Question: at which biaxial strain in its plane does the mean nearest-neighbour distance of TiSnS4 (single layer) reach 2.475 Å, within 0.002 Å? The answer is obtained from PBE calculations in GPAW 26.7.0. Calculations are available only at -2.4, -1.2, 0, +1.2 and +2.4 %.

The search begins at 0 % with a result of 2.485 Å.

The result is too high. The next setting, −1.2 %, was taken on the side indicated by the fact that stretching a crystal usually moves its atoms apart. It gave 2.476 Å. This satisfies the tolerance for the target value 2.475 Å, and the search ends after two runs.